Aim: find which of 12 crystals of three elements has a transverse speed of sound of 1.5 km/s, within 0.1 km/s. The transverse speed of sound is calculated with AM05 in Quantum ESPRESSO 7.5, one candidate at a time.

Known values of mean nearest-neighbour distance from earlier calculations are given in the table for each candidate.

\begin{tabular}{lr}
\hline
candidate & mean nearest-neighbour distance (Å) \\
\hline
MgCdTe2 (P-4m2) & 2.8074 \\
CsGeI3 (cubic perovskite) & 3.1935 \\
VFeP (half-Heusler) & 2.2825 \\
CaLiP (P-62m) & 2.7427 \\
MgCdSe2 (P-4m2) & 2.5979 \\
Li2AlPd (F-43m) & 2.6155 \\
VFeBi (half-Heusler) & 2.5320 \\
LuYO3 (P3m1) & 2.2157 \\
CsGeBr3 (cubic perovskite) & 2.9886 \\
CsGeCl3 (cubic perovskite) & 2.8489 \\
Li2AlPt (F-43m) & 2.5950 \\
ZrCoAs (half-Heusler) & 2.4951 \\
\hline
\end{tabular}

For crystals of three elements, earlier results link mean nearest-neighbour distance and transverse speed of sound. A larger mean nearest-neighbour distance mostly comes with a lower transverse speed of sound. The choice below follows this.

CaLiP is calculated first. The transverse speed of sound is 4.3 km/s. Too high. So the next candidate has a larger mean nearest-neighbour distance. This is CsGeI3, at 3.1935 Å. Result: 1.6 km/s. This crystal is the one sought. The search ends.